The task is to find, among 13 films with (001) faces, a crystal whose density of states near the Fermi level is 2.325 states/eV per atom, with a tolerance of 0.070 states/eV per atom. Each candidate is calculated in turn using r2SCAN in GPAW 26.7.0.

The table below lists the mean nearest-neighbour distance of each candidate, taken from earlier calculations.

| candidate | crystal structure | film | mean nearest-neighbour distance (Å) |
|---|---|---|---|
| HfTa2Si6(001) | C222 | 6.6 Å | 2.5693 |
| Zr(001) | fcc | 6.7 Å | 3.0937 |
| Pd4Se(001) | P-42_1c | 8.5 Å | 2.4601 |
| YC2(001) | I4/mmm | 6.1 Å | 1.6438 |
| La(001) | fcc | 5.1 Å | 3.6313 |
| GeC(001) | rock salt | 10.8 Å | 2.1402 |
| Mo(001) | bcc | 11.0 Å | 2.6694 |
| TaC(001) | rock salt | 4.5 Å | 2.1416 |
| Ti(001) | fcc | 8.2 Å | 2.7555 |
| Pd(001) | fcc | 11.7 Å | 2.7586 |
| AlMoB(001) | Cmcm | 7.7 Å | 2.1463 |
| Sr2CuO4(001) | I4/mmm | 12.2 Å | 2.0972 |
| TiCu2(001) | Cmcm | 4.4 Å | 2.5163 |

For films with (001) faces, previous results indicate that the density of states near the Fermi level is mostly higher where the mean nearest-neighbour distance is larger. The search makes use of this when choosing the next crystal.

The first candidate is GeC(001), whose density of states near the Fermi level comes out as 0.303 states/eV per atom. That is too low, so the next candidate is a crystal with a larger mean nearest-neighbour distance: La(001), whose mean nearest-neighbour distance is 3.6313 Å. It gives 2.361 states/eV per atom. This crystal meets the requirement, and the search is complete.